Among 10 crystals that contain lead, one with a formation energy of −3.83 eV/atom is wanted, to within 0.10 eV/atom. The formation energy is obtained for each candidate in turn with r2SCAN, using the unnamed plane-wave code. Each candidate is listed below together with its mean atomic mass, which is already known.

```
candidate       structure  mean atomic mass (u)
Cu2HgPbTe4          I-42m                   131
Cs2RbPb3I9          P-3m1                   141
Ag2SiPb          P6_3/mmc                   113
Zr3SnPb2O9          P-3m1                    63
BaZrHfPbO6           Pmmm                    71
MgZn2PbTe4          P-4m2                   109
HfSnPb2O6          P4/mmm                    81
HfTiPb2O6          P4/mmm                    74
Ca3PbF8             Pm-3m                    40
BaAl2Pb3Bi2O12       I4mm                    71
```

Earlier results for crystals that contain lead show that those with a higher mean atomic mass mostly have a higher formation energy. This trend, which holds for crystals that contain lead, guides the choice of candidates.

1. The first calculation, for Cu2HgPbTe4, yields −0.16 eV/atom.
2. This is too high, so the next candidate has a lower mean atomic mass: Ca3PbF8, with 40 u. It gives −3.80 eV/atom.

The crystal sought has therefore been found, after two runs.